# Target ionisation energy within films that contain tellurium

This search goes through 13 films that contain tellurium looking for an ionisation energy of 5.55 eV (tolerance 0.03 eV). Each candidate is calculated on its own, using r2SCAN in VASP. The crystal structures were relaxed beforehand with PBE.

For a start, here is the band gap of each candidate from earlier calculations.

| candidate | crystal structure | film | band gap (eV) |
|---|---|---|---|
| Ge2SnTe3(010) | Cm | 6.5 Å | 0.6 |
| CdTe(110) | zinc blende | 11.7 Å | 1.7 |
| AgInTe2(110) | I-42d | 7.0 Å | 1.3 |
| RbCuTe(100) | P4/nmm | 11.8 Å | 1.0 |
| NaBiTe2(11-20) | R-3m | 9.0 Å | 1.4 |
| Pb3TeSeS(11-20) | P3m1 | 6.6 Å | 0.9 |
| MgPbTeSe(11-20) | R3m | 8.5 Å | 1.9 |
| Cd3Hg2Te4Se(100) | I-4m2 | 4.6 Å | 1.7 |
| Cd2TeSe(11-20) | P3m1 | 4.5 Å | 2.5 |
| BiSb3Te3Se3(010) | Cm | 8.3 Å | 1.1 |
| ZnTe(11-20) | wurtzite | 10.9 Å | 2.3 |
| Na2Ag4Te3(110) | – | 8 Å, Ag at the surface | 0.6 |
| Sr3Cd3Ge3Te8Se4(100) | – | 13 Å, Se at the surface | 1.0 |

In earlier results for films that contain tellurium, those with a larger band gap mostly showed a higher ionisation energy. So we lean on the band gap when choosing.

1. Starting with BiSb3Te3Se3(010): 5.12 eV.
2. Too low, so we chose NaBiTe2(11-20), with a larger band gap of 1.4 eV. It gives 5.09 eV.
3. Not what the rule of thumb predicted: NaBiTe2(11-20) is further off. Band gap isn't everything here. On to the next. Being below the target, the result calls for a larger band gap. The next candidate, CdTe(110) at 1.7 eV, gives 5.54 eV.

That settles it: this is the crystal we were looking for.